This search goes through 14 crystals that contain ruthenium to find one with a formation energy of -1.807 eV/atom, within 0.100 eV/atom. Candidates are calculated one by one with PBE+U, using VASP.

The following table gives the volume per atom of the candidates, taken from earlier calculations.

```
candidate,structure,volume per atom (Å³)
MgMnRu3O8,P6_3mc,11.78
La2CoRuO6,P2_1/c,12.68
Gd2Mn3Ru,Ama2,18.03
TaMn2RuO8,Imm2,11.31
Gd5Ga2Ru3,I2_13,22.87
Gd2In3Ru2,Pnma,22.41
SrV2Ru2O9,Cmc2_1,12.45
Ba2CoRuO6,P3m1,13.56
Gd2Ru2O7,I4_1/amd,12.44
LaGd2Ru8C6,Fmmm,13.20
Eu2AlRu2,Cmce,22.85
Gd2In14Tl2Ru7,Cmmm,22.16
Li3Co2RuO6,C2/m,9.41
PrGd2Ru,Pnma,28.54
```

Among crystals that contain ruthenium, a larger volume per atom mostly goes with a higher formation energy, as earlier results show. We use this to choose among the candidates.

1. The first candidate is Eu2AlRu2. Its formation energy comes out as -0.080 eV/atom.
2. Too high. Following the rule of thumb, we pick LaGd2Ru8C6, with a smaller volume per atom of 13.20 Å³. The result is -0.036 eV/atom.
3. For LaGd2Ru8C6, the value went the wrong way, contrary to the rule of thumb. This shows that the volume per atom is not the only factor. We continue. To lower the result, we choose a smaller volume per atom. The candidate Li3Co2RuO6 (9.41 Å³) gives -1.752 eV/atom.

The result lies within the tolerance around the target, which makes this crystal the answer to the search.